Using PBE in CP2K 2026.2, we search for the pressure that gives LiNbO3 (R-3c) a band gap of 2.547 eV, within 0.006 eV. The crystal structures had been relaxed with PBEsol before these calculations. At settings other than 0, 1.5, 3, 4.5 and 6 GPa, no runs could be done.

A first run at 3 GPa results in 2.606 eV. The value is too high. Since a single run does not show the direction, a second run follows at 6 GPa, giving 2.662 eV. A straight line through the last two runs reaches the target at about -0.2 GPa. The nearest available setting is 0 GPa, which gives 2.544 eV. The difference from the target is within the tolerance, and the search was complete after three runs.